# Search for the biaxial strain in the (001) plane that yields a specified density in RuO4 (C2/c)

Calculations with rev-vdW-DF2, performed in VASP, are used to find the biaxial strain in the (001) plane that brings the density of RuO4 (C2/c) to 3.47 g/cm³ within 0.01 g/cm³. Runs can be carried out at -1, 0, +1 and +2 % and at no other settings.

The first calculation, at −1 %, gives 3.64 g/cm³. Because stretching a crystal usually lowers its density, and the current value is too high, the search was moved to 0 %. There, 3.58 g/cm³ was obtained. The straight line through the two latest values crosses the target at roughly +1.8 %. Accordingly, +2 % is chosen as the nearest available setting, and 3.47 g/cm³ is obtained. This result meets the target within the tolerance. The search was accordingly concluded, three runs having been made in all.